# Tuning the volume per atom of ZnS (P6_3mc) through the biaxial strain in the (0001) plane

This search looks for the biaxial strain in the (0001) plane that gives ZnS (P6_3mc) a volume per atom of 19.132 Å³, within 0.030 Å³. Each run is a calculation with Stillinger-Weber in LAMMPS 22 Jul 2025. Runs were possible at a fixed set of values, namely -4.5, -3, -1.5 and 0 %.

The first run, at −1.5 %, gives 19.510 Å³. The result is too high. Basic physics says that stretching a crystal usually gives it more volume. This makes −3 % the sensible next setting. It returns 19.310 Å³.

A straight line through the last two runs reaches the target at about −4.3 %. The nearest available setting is −4.5 %, which gives 19.129 Å³. It lies within the tolerance of the target. No further run is needed.